I wanted one of 17 crystals of space group P-3m1 with a density of 6.634 g/cm³, within 0.200 g/cm³. The candidates were calculated one by one with PBE in GPAW. These are the candidates, along with their mean atomic mass, which is already known:

<table>
<tr><th>candidate</th><th>mean atomic mass (u)</th></tr>
<tr><td>Ni3PdSi2</td><td>56</td></tr>
<tr><td>BaNa2S2</td><td>49</td></tr>
<tr><td>BaB2H2</td><td>32</td></tr>
<tr><td>AlInCu2O4</td><td>42</td></tr>
<tr><td>Hg3TeSe2</td><td>148</td></tr>
<tr><td>YSc2N3</td><td>37</td></tr>
<tr><td>CrAuSe2</td><td>102</td></tr>
<tr><td>GaInCu2O4</td><td>47</td></tr>
<tr><td>SrCd2Sb2</td><td>111</td></tr>
<tr><td>Hf3TiAl2C2</td><td>83</td></tr>
<tr><td>LaLuAl2O6</td><td>46</td></tr>
<tr><td>CsAu3S2</td><td>131</td></tr>
<tr><td>ScInN2</td><td>47</td></tr>
<tr><td>Ti3Ta3Al2C4</td><td>66</td></tr>
<tr><td>MgPb2S3</td><td>89</td></tr>
<tr><td>Zr2NbN3</td><td>53</td></tr>
<tr><td>Lu2Mg9Sc</td><td>51</td></tr>
</table>

The earlier results for crystals of space group P-3m1 point to a trend: a higher mean atomic mass mostly goes along with a higher density. That's what guides the choice here. First up: Lu2Mg9Sc, with a density of 3.551 g/cm³. Too low means going to a higher mean atomic mass. For SrCd2Sb2 (mean atomic mass 111 u) the result is 5.896 g/cm³. A straight-line fit to the last two points suggests a mean atomic mass of about 130 u. That makes CsAu3S2 (131 u) the best remaining pick, and it comes out at 6.514 g/cm³. This crystal fits 6.634 g/cm³, which means the search is over after three runs.